We seek the biaxial strain in the (0001) plane that brings the minimum direct gap of MoSeS (P-6m2) to 0.57 eV. The tolerance is 0.01 eV. Calculations use PBE+SOC in GPAW 26.7.0. The crystal structures were relaxed with PBE+D3(BJ) beforehand. Calculations are available only at -0.8, 0, +0.8 and +1.6 %.

The search begins at 0 %, with a result of 0.75 eV. This exceeds the target. A single run gives no direction. At +1.6 %, the result is 0.57 eV. This value is close enough to 0.57 eV. The search is complete after two runs.